## Screening crystals of space group C2 that contain sulfur by band gap

There are 12 candidates, all crystals of space group C2 that contain sulfur. The goal is a band gap of 0.745 eV, with a tolerance of 0.100 eV. Calculations use PBE in GPAW, one crystal at a time.

Each candidate's mean atomic mass is listed below. No calculation is needed for it.

| candidate | mean atomic mass (u) |
|---|---|
| ZrSnSe2S2 | 72 |
| InTlCu2Se2S2 | 84 |
| Ag6TeSCl2 | 88 |
| CdHgS2 | 94 |
| Si2SeS3 | 39 |
| In4SeS5 | 70 |
| Nb2S5 | 49 |
| Si2TeS3 | 47 |
| Cu6TeSCl2 | 61 |
| Au6TeSCl2 | 141 |
| CsRb3Ga4S8 | 58 |
| Sn6Te3Se2S | 107 |

Earlier results cover crystals of space group C2 that contain sulfur. In these, the band gap is mostly smaller where the mean atomic mass is higher. The search uses this as a guide.

Candidate one is CsRb3Ga4S8. Result: 2.900 eV. The result exceeds the target. So the search moves to a higher mean atomic mass, picking Sn6Te3Se2S (107 u). The result is 0.000 eV. By a linear estimate, the target lies near a mean atomic mass of 94 u. The next candidate is CdHgS2 (94 u), the closest left. It gives 0.772 eV. This is the crystal sought. The search ends.